Sr2CuO3 (Immm): finding the share of O replaced by S that gives a chosen lattice parameter a

The task is to find the share of O replaced by S that gives Sr2CuO3 (Immm) a lattice parameter a of 4.04 Å, to within 0.03 Å. The lattice parameter a is calculated with PBEsol in VASP 6.6.1. The settings open to calculation are 0, 33.3, 66.7 and 100 %.

A first calculation at 0 % gives 3.49 Å. The opening run sat at one end of the range of settings. Its value is too low. This leaves only the settings on one side. The search continues with 66.7 %, which yields 3.87 Å. By a linear estimate, the target lies at about 97 %. The closest setting we can use is 100 %, which gives 4.02 Å. This value is close enough to the target of 4.04 Å. No further run is needed.